The aim is to find the pressure at which the density of YScAl2O6 (P-3m1) reaches 4.228 g/cm³, to within 0.010 g/cm³. This is answered with PBE calculations in Quantum ESPRESSO. Only the settings 0, 2.5, 5 and 10 GPa are available for these runs.

Run one is made at 0 GPa and gives 4.165 g/cm³. The value so far is too low. Since pressure raises the density, the next setting lies on the side this indicates, and 5 GPa gives 4.275 g/cm³. Fitting a straight line to the last two results puts the target at roughly 2.9 GPa. The closest setting that can be used is 2.5 GPa, and it gives 4.222 g/cm³. The result is within tolerance, which concludes the search.

The runs described above are listed in the table below in the order in which they were carried out.

```
pressure (GPa),density (g/cm³)
0,4.165
5,4.275
2.5,4.222
```